# Screening films with (100) faces for a chosen electron affinity

I looked among 8 films with (100) faces for an electron affinity of 3.94 eV, within 0.05 eV. The electron affinity was calculated for one candidate after another, with optB88-vdW in CP2K 2026.2. I had relaxed the crystal structures with r2SCAN before these calculations.

I start from the band gaps obtained in earlier calculations, which the table below gives for each candidate.

```
candidate        crystal structure    film  band gap (eV)
Ga5AsP3N(100)                 Imm2   7.5 Å           0.45
AlGa2SbAs2(100)              I-4m2   4.1 Å           1.06
ZrS2(100)                   Pca2_1   6.4 Å           1.23
GaIn4Sb5(100)                I-4m2   4.6 Å           0.74
RhP2(100)                   P2_1/c  15.8 Å           0.15
HfO2(100)                 P4_2/nmc   3.6 Å           4.04
Sc5InN6(100)                  C2/m  14.3 Å           0.29
HfTiO4(100)                  I-4m2   3.9 Å           3.69
```

I relied on a trend seen in earlier results for films with (100) faces: where the band gap is larger, the electron affinity mostly falls.

A first run for Ga5AsP3N(100) gives 4.69 eV. That is too high, so I turned next to a crystal with a larger band gap: ZrS2(100), whose band gap is 1.23 eV. It gives 3.46 eV. A straight line through the last two results puts the target at a band gap of about 0.93 eV. Of the remaining candidates, AlGa2SbAs2(100) comes nearest, at 1.06 eV. It gives 3.96 eV. I therefore take this crystal as the answer to the search, after three runs in total.